Which of 8 crystals with the Heusler structure has a shear modulus of 61.2 GPa, within 2.0 GPa? I calculated the shear modulus with SevenNet-0 in SevenNet 0.13.0, one candidate at a time. Earlier calculations already give the mean nearest-neighbour distance of each candidate, and I have collected them in the table below.

| candidate | mean nearest-neighbour distance (Å) |
|---|---|
| Li2InCd | 2.8964 |
| Al2CoCu | 2.5130 |
| GaFeCo2 | 2.4783 |
| ZnFeCo2 | 2.4794 |
| VMn2Sn | 2.6114 |
| InFeCo2 | 2.5840 |
| TiBeCo2 | 2.4216 |
| AlFeCo2 | 2.4701 |

Earlier results for crystals with the Heusler structure show that those with a larger mean nearest-neighbour distance mostly have a lower shear modulus, and I used this to guide my choice.

The search opens with GaFeCo2, whose shear modulus turns out to be 55.7 GPa. Since the value is too low, I chose TiBeCo2, with a mean nearest-neighbour distance of 2.4216 Å, which is smaller. The result is 71.9 GPa. Fitting a straight line to the last two results suggests a mean nearest-neighbour distance of about 2.4590 Å. The nearest remaining candidate, AlFeCo2 with 2.4701 Å, gives 61.3 GPa. This is the crystal I was looking for, and the search ends after three runs.